# Pressure needed for a given lattice parameter c of GaAlAs2 (P3m1)

This search looks for the pressure at which GaAlAs2 (P3m1) has a lattice parameter c of 13.147 Å, within 0.006 Å. Each run uses PBE+D3(BJ) in GPAW. Runs are available only at 0, 0.5, 1, 1.5 and 2 GPa.

The first setting is 0 GPa. It gives 13.204 Å. The last result was too high. The next setting was chosen on the side indicated by a known effect. That effect is that pressure usually shortens the lattice parameters. With 0.5 GPa, the value is 13.175 Å. A linear estimate from the last two runs puts the target near 0.98 GPa. The closest setting is 1 GPa, which gives 13.146 Å. This is within the tolerance of the target, so the search stops.

Below is a table of all runs from this description, listed in order of execution.

| pressure (GPa) | c (Å) |
|---|---|
| 0 | 13.204 |
| 0.5 | 13.175 |
| 1 | 13.146 |